Which of the 12 crystals that contain oxygen has a longitudinal speed of sound of 2.1 km/s, to within 0.2 km/s? Calculations with PBE in CP2K answer this, taking one candidate at a time. The table lists the volume per atom of each candidate as obtained in earlier calculations.

| candidate | volume per atom (Å³) |
|---|---|
| GeO2 (P3_221) | 14.178 |
| NbCuO3 (R-3c) | 11.418 |
| CdO (rock salt) | 13.731 |
| LiRePb2O6 (Fm-3m) | 12.930 |
| ZnO (rock salt) | 10.258 |
| AlInO3 (R32) | 10.991 |
| ZnSiO3 (Pnma) | 8.607 |
| SiGeO4 (F-43m) | 19.219 |
| TiSiO4 (Pmc2_1) | 19.138 |
| SrTaO3 (cubic perovskite) | 13.255 |
| Si2CO6 (C2) | 10.599 |
| Cs6I4O (R-3c) | 53.775 |

Earlier results for crystals that contain oxygen show that those with a larger volume per atom mostly have a lower longitudinal speed of sound. This guides the choice of the next candidate.

Calculation begins with CdO, which gives 4.9 km/s. The result exceeds the target. The next candidate has a larger volume per atom: SiGeO4 (19.219 Å³), giving 8.6 km/s. Contrary to the guide, SiGeO4 moves the result away from the target. The volume per atom is therefore not the only factor, and the search goes on. Since the value lies above the target, Cs6I4O is chosen for its larger volume per atom of 53.775 Å³. It yields 2.0 km/s. This crystal is the one sought, and the search ends after three runs.